## Searching among crystals of three elements for a given minimum optical phonon frequency

The task is to find, among 12 crystals of three elements, a crystal whose minimum optical phonon frequency is 158.8 cm⁻¹, with a tolerance of 6.0 cm⁻¹. Each candidate is calculated in turn using PET-MAD-S 1.6 in UPET. Each candidate's volume per atom, known from earlier work of this kind, is given in the table that follows.

```
candidate	volume per atom (Å³)
Sc2AlAg (F-43m)	19.2
GaB2P3 (I-4m2)	14.2
TaNb2N3 (R32)	10.9
Al3Ga4As7 (R3m)	22.9
TaNbN2 (Pc)	10.8
Al4Sb3As (P-43m)	27.8
GaBN2 (P3m1)	8.6
SnSiO4 (I-4)	18.1
HfTiN2 (P-6m2)	10.5
Sc2Nb2Al3 (P6/mmm)	18.2
TaW2Mo (Pmmm)	16.3
Ga3InAs4 (P-43m)	24.2
```

Since earlier results for crystals of three elements show the minimum optical phonon frequency mostly to be lower when the volume per atom is larger, the candidates are chosen with this in mind. We start with HfTiN2. Its minimum optical phonon frequency is 198.0 cm⁻¹. That is too high, so the next candidate is a crystal with a larger volume per atom: GaB2P3, whose volume per atom is 14.2 Å³. It gives 159.3 cm⁻¹. Since this agrees with 158.8 cm⁻¹, the crystal sought has been found, after two runs.